To identify the share of Se replaced by S giving a lattice parameter c of 5.818 Å (tolerance 0.020 Å) for HfSe2 (CdI2 type), we performed PBE+D3(BJ) calculations in the unnamed code at several settings. Runs are available at 0, 16.7, 50, 83.3 and 100 % and at no other settings.

The first run, at 83.3 %, gives 5.846 Å. The value exceeds the target. To establish the direction of change, we ran a second calculation at 50 %, which yields 5.973 Å. The previous step increased the deviation from the target. The next setting, 100 %, lies on the opposite side and gives 5.768 Å. Between the neighbouring settings 83.3 % and 100 % the result passes through the target of 5.818 Å, but neither setting itself comes within the tolerance. The best available result is therefore that for 83.3 %, 5.846 Å. On a linear interpolation, the target corresponds to about 89 %.

For completeness, the calculations are collected in the following table in chronological order.

| share replaced (%) | c (Å) |
|---|---|
| 83.3 | 5.846 |
| 50 | 5.973 |
| 100 | 5.768 |